Search over share of Ga replaced by Al for a given band gap in Ga3InAs4 (Amm2)

For Ga3InAs4 (Amm2), the share of Ga replaced by Al that gives a band gap of 0.599 eV, within 0.050 eV, is sought here with AM05 in VASP. Structures used here come from an earlier relaxation with r2SCAN. Calculations can be carried out only at the following settings: 0, 50, 83.3 and 100 %.

At 83.3 %, the first run gives 0.728 eV.

This is too high, and one run does not show which way to go, so a second run is made at 0 %. It gives 0.000 eV.

At 50 %, chosen between 0 % and 83.3 % because the target lies between their results, the run gives 0.487 eV.

No setting meets the tolerance. The target of 0.599 eV lies between the results for 50 % and 83.3 %, which are neighbouring settings, but neither result is close enough. The closest is 50 %, with 0.487 eV. A straight line between the two results reaches the target at about 65 %.